**Search for a target band gap among crystals of four elements**

Question: which of the 9 crystals of four elements has a band gap of 0.53 eV, within 0.09 eV? I calculate the band gap with PBEsol in GPAW, one candidate at a time. Before these calculations I had relaxed all crystal structures with PBE.

The candidates with their known mean atomic mass:

```
candidate    structure  mean atomic mass (u)
Sc2GeTe2Se2       Imm2                    82
Be3InBi2P        P-6m2                    84
Sc4AlInFe2        Pmmm                    54
SiSnN2O             Cc                    38
Ba2CaMoO6        Fm-3m                    51
LiPd2AsO4       P4/nmm                    45
Al2Ga2SiO8        C2/m                    27
MgSnTeS         P4/mmm                    76
ReWMoO9           P2/m                    51
```

My choice follows earlier results for crystals of four elements, in which a higher mean atomic mass mostly came with a smaller band gap.

I begin with Be3InBi2P and get 0.00 eV.

Below target, so I go to MgSnTeS, with a lower mean atomic mass of 76 u, and get 0.00 eV.

Too low, so next a crystal with a lower mean atomic mass: Sc4AlInFe2, at 54 u. It gives 0.00 eV.

That is below the target. I move to a lower mean atomic mass and take LiPd2AsO4 (45 u), which gives 0.52 eV.

That is the one. I stop here.